Among 13 crystals that contain zinc, a crystal with a minimum direct gap of 2.80 eV, within 0.10 eV, is sought. Candidates are calculated one after the other with EV93 in VASP. Before the values were calculated, the structures were relaxed with HSE06.

The following table gives the mean atomic mass, already known, for each candidate.

| candidate | mean atomic mass (u) |
|---|---|
| ZnCN2 (I-42d) | 26.4 |
| ZnIn4As4S (R3m) | 85.6 |
| ZnS (R3m) | 48.7 |
| Zn2HgTe3 (P1) | 119.0 |
| ZnAl4As4S (R3m) | 50.5 |
| ZnTe (R3m) | 96.5 |
| Zn3HgS4 (P3m1) | 65.6 |
| Zn4CdTeSe4 (Imm2) | 81.7 |
| Zn2HgSe3 (P1) | 94.7 |
| ZnSe (R3m) | 72.2 |
| Zn2HgS3 (P1) | 71.3 |
| Sc4ZnAs4S (R3m) | 57.7 |
| ZnGa4As4S (R3m) | 67.6 |

Among crystals that contain zinc, a higher mean atomic mass has mostly been found together with a smaller minimum direct gap in earlier results. The choice of the next candidate is guided by this.

A first calculation was made for ZnSe, giving 1.93 eV. Since the result was too low, ZnAl4As4S was chosen next for its lower mean atomic mass of 50.5 u. A value of 1.98 eV was obtained. The value is too low. The search moves to a lower mean atomic mass. For ZnCN2, with 26.4 u, the result is 4.39 eV. According to a straight line through the last two results, a mean atomic mass of about 42.3 u is needed. The nearest remaining candidate, ZnS (48.7 u), gave 2.82 eV. This crystal is therefore taken to be the one sought, and the search is concluded after four runs.